# Candidate sheets that contain tellurium for a prescribed ionisation energy

The search covers 11 sheets that contain tellurium. The target is an ionisation energy of 5.398 eV with a tolerance of 0.020 eV, and each candidate is calculated singly with PBE+D3(BJ) in Quantum ESPRESSO.

Earlier calculations give the band gap of each candidate. The values are listed below.

| candidate | form | band gap (eV) |
|---|---|---|
| BiSb3Te3Se3 | 2 layers | 0.3 |
| Sb4Te4SeS | 2 layers | 0.4 |
| Bi2Te3 | 3 layers | 0.5 |
| Sb2Te3 | parallel, Te over Te | 0.6 |
| Sb4Te3Se3 | single layer | 0.4 |
| Bi4Sb2Te9 | single layer | 0.9 |
| Bi4Te4SeS | 2 layers | 0.6 |
| Bi3SbTe6 | single layer | 0.9 |
| Li2TeO3 | 2 layers | 3.3 |
| BiSb5Te9 | single layer | 0.8 |
| Sb2TeSe2 | 3 layers | 0.3 |

Earlier work on sheets that contain tellurium links the band gap to the ionisation energy. Where the band gap is larger, the ionisation energy is mostly higher as well. This guides the selection. For the first candidate, BiSb3Te3Se3, the ionisation energy is 4.776 eV. The result is below the target. Moving to a larger band gap leads to Bi4Sb2Te9, whose band gap is 0.9 eV. The calculation gives 5.122 eV. Too low a value calls for a larger band gap. The candidate Li2TeO3, with 3.3 eV, is calculated next and gives 5.411 eV. This is the crystal that was looked for. No further candidate needs to be examined.